# Strain along [0001] under uniaxial stress as a route to a target mean nearest-neighbour distance in Al3AsP2 (P3m1)

Task: find the strain along [0001] under uniaxial stress that gives Al3AsP2 (P3m1) a mean nearest-neighbour distance of 2.3634 Å, within 0.0010 Å. The answer comes from GFN1-xTB calculations done in tblite 0.8.0. A run can be set up at -3.6, -2.4, -1.2 and 0 %, but not at any other setting.

The first setting is 0 %, and it gives 2.3890 Å. So far the result is too high. It is known that stretching a crystal usually moves its atoms apart. This points to −2.4 % as the next setting, which gives 2.3736 Å. A straight line through the last two runs reaches the target at about −4.0 %. The nearest available setting is −3.6 %, which gives 2.3639 Å. This is within the tolerance. The search is complete.